I ask which of 12 crystals of space group I4_1md has a band gap of 3.18 eV, within 0.10 eV, and calculate the band gap for one candidate at a time with r2SCAN in VASP. The structures used here had been relaxed beforehand with PBEsol, not with the method of the calculations themselves.

The table below gives the known mean atomic mass of all candidates.

```
candidate  mean atomic mass (u)
TiSiO4                       23
TaNbO4                       56
NbAs                         84
PdF4                         36
NbP                          62
LaAlSi                       65
SiCO4                        17
LiVBr4                       63
WMoN                         98
LiVCl4                       33
SnSiO4                       35
LiVF4                        22
```

Earlier results for crystals of space group I4_1md show that those with a higher mean atomic mass mostly have a smaller band gap, and I use this to guide the choice.

A first calculation, for SiCO4, gives a band gap of 5.77 eV. Since the result lies above the target, I choose a candidate with a higher mean atomic mass. It is TaNbO4 (56 u), and the result is 0.00 eV. A linear estimate from the last two results places the target near a mean atomic mass of 35 u. The closest remaining candidate is SnSiO4 (35 u). It gives 3.13 eV. With this result the crystal matches the target, and I stop.